Runs with r2SCAN in VASP determine at which shear strain between [110] and [001] the band gap of Cd5Te4Se (I-4) equals 0.98 eV, within 0.01 eV. We can run calculations only at 0, +2.25, +4.5 and +6.75 %.

We start at 0 % and obtain 1.09 eV. Because the first run already sits at an extreme setting and its value is too high, the search can only move in one direction. The next run takes +2.25 % and yields 1.04 eV.

A linear estimate from the last two runs puts the target near +5.0 %. We run at +4.5 %, the closest available setting, and obtain 0.98 eV. With the result inside the tolerance around the target of 0.98 eV, the search finishes after three runs.